Looking through crystals of space group P3m1 for a target value of volume per atom

Goal: among 8 crystals of space group P3m1, find one with a volume per atom of 24.8 Å³ (tolerance 0.5 Å³). Each candidate is calculated separately in GPAW at the PBE level.

For each candidate the table gives the mean atomic mass, which is known beforehand.

```
candidate     mean atomic mass (u)
Cu7Ag2Sn2Bi                  92.25
Ge11Sn                       76.47
NbCrCN                       42.73
Zn2CdSe3                     80.01
ZrNbSnS6                     55.02
SiGe2C                       46.34
Ba2SrHfTi2O9                 52.03
Ag2BrCl                      82.77
```

Choice of candidate uses a trend from earlier results: among crystals of space group P3m1, those with a higher mean atomic mass mostly have a larger volume per atom.

For NbCrCN, taken first, the volume per atom is 9.7 Å³. The result lies below the target. The next candidate therefore has a higher mean atomic mass: Ag2BrCl, at 82.77 u, which gives 29.6 Å³. Linear estimate: target at a mean atomic mass near 73.11 u. Of the remaining candidates, Ge11Sn at 76.47 u comes closest. Result: 24.9 Å³. Match found. The search ends with this crystal.